The question here is which pressure sets the volume per atom of ScBiO3 (P4mm) to 12.08 Å³, within 0.09 Å³, and we answer it with LDA calculations in CP2K 2026.2. Calculations are possible at 0, 4, 8, 12 and 16 GPa and at no intermediate or further settings.

At 8 GPa, the first run yields 12.71 Å³. The current result is too high. It is known that pressure lowers the volume per atom. The search accordingly steps to 12 GPa, where the value becomes 12.39 Å³.

A straight line through the two latest results crosses the target near 15.9 GPa. We therefore calculate at 16 GPa, the nearest setting, and get 12.11 Å³. This lies within the tolerance of the target, so the search ends.